The question is which of 12 crystals of space group P3m1 reaches an effective hole mass of 0.55 mₑ to within 0.02 mₑ. Candidates are calculated one after another with LDA in CP2K 2026.2. No relaxation was performed at this stage. The structures had already been relaxed with PBEsol. Values of band gap from earlier calculations are given for all candidates in the table below.

| candidate | band gap (eV) |
|---|---|
| SiSnC2 | 1.099 |
| CaMgCdSb2 | 0.538 |
| YSc2Ga3N6 | 0.663 |
| ScAl2In3N6 | 0.842 |
| Ge2SnTe2Se | 0.358 |
| ScAlGaN3 | 1.242 |
| Al2GaP3 | 1.466 |
| Pb6Te2SeS3 | 0.667 |
| AlGa2BN4 | 2.954 |
| ScAl2GaN4 | 2.777 |
| Si11Ge | 0.353 |
| Zn2Cd2SeS3 | 0.935 |

The choice is guided by earlier results for crystals of space group P3m1: in most of them, a larger band gap is accompanied by a larger effective hole mass.

First to be calculated is ScAlGaN3, with 0.69 mₑ. Above target. Next: Pb6Te2SeS3, smaller band gap (0.667 eV). Result: 0.27 mₑ. Joining the two latest results by a straight line places the target near a band gap of 1.050 eV. SiSnC2, with 1.099 eV, is the nearest remaining candidate and yields 0.53 mₑ. That identifies the crystal in question, and the search stops here.